Which biaxial strain in the (0001) plane gives NaInSe2 (R-3m) the right minimum direct gap

We want to find the biaxial strain in the (0001) plane at which NaInSe2 (R-3m) has a minimum direct gap of 1.08 eV, give or take 0.02 eV. To get there, we run PBEsol in Quantum ESPRESSO 7.5. We can only run it at 0, +1.2, +2.4 and +3.6 %, so those are the settings to pick from.

We start at 0 % and get 1.23 eV.

Too high on the first try, and that was at the end of the range, so there is nothing further in that direction. We go to +2.4 %, which comes out at 1.09 eV. That lands inside the tolerance around the target of 1.08 eV, so we stop.